Finding the share of Si replaced by Bi at which Ti3PdSi4 (Pm) reaches a target distance to the site's neighbours

Question: at which share of Si replaced by Bi does the distance to the site's neighbours of Ti3PdSi4 (Pm) reach 2.86 Å, within 0.01 Å? Calculations with PBEsol in VASP 6.6.1 answer it. Runs are possible only at 0, 6.25, 12.5 and 25 %.

The first run, at 6.25 %, gives 2.83 Å.

The result falls short of the target. With one run the direction is unknown, so the next run uses 12.5 %, which gives 2.86 Å.

With this result inside the tolerance, the search ends. It takes two runs in all.